Finding the biaxial strain in the (0001) plane that gives Sc4Al3N7 (R-3m) a target density

At which biaxial strain in the (0001) plane does the density of Sc4Al3N7 (R-3m) reach 4.504 g/cm³, within 0.020 g/cm³? We answer this with PET-MAD-S 1.6 calculations in UPET. Only -4.5, -3, -1.5 and 0 % can be chosen as settings for a run.

We begin with 0 %, which gives 4.270 g/cm³.
At this point the value is too low. Recall that stretching a crystal usually lowers its density. Following this, we move to -3 %, which gives 4.495 g/cm³.
With this, we are within the tolerance of the target, and no further runs are needed.